Identification of a crystal with a specified band gap among films that contain oxygen

Among 9 films that contain oxygen, one with a band gap of 3.7 eV, within 0.2 eV, is sought. The band gap is calculated for one candidate at a time at the PBE+D3 level with CP2K.

For each candidate, the mean nearest-neighbour distance obtained in earlier calculations is summarised in the table below.

```
candidate,crystal structure,film,mean nearest-neighbour distance (Å)
MgZnO2(001),–,"8 Å, Zn at the surface",2.081
CdO(110),rock salt,8.3 Å,2.318
Al2O3(100),C2/m,17.4 Å,1.794
SrCO3(001),Pnma,12.7 Å,1.556
Mg2ZnHgO4(110),–,"8 Å, Hg at the surface",2.111
SnO2(0001),P3_221,10.4 Å,1.962
Sr2CuO3(001),Immm,19.1 Å,2.157
TeO2(001),P4_32_12,5.6 Å,1.960
CsO2(100),I4/mmm,8.9 Å,1.920
```

Earlier results for films that contain oxygen show that a larger mean nearest-neighbour distance mostly goes with a smaller band gap, and this trend is used to guide the choice of candidates.

Sr2CuO3(001) is calculated first and gives 0.0 eV. As the result is too low, SrCO3(001) is calculated next, its mean nearest-neighbour distance of 1.556 Å being smaller. It yields 3.8 eV. This crystal is therefore the one sought, and the search was ended after two runs.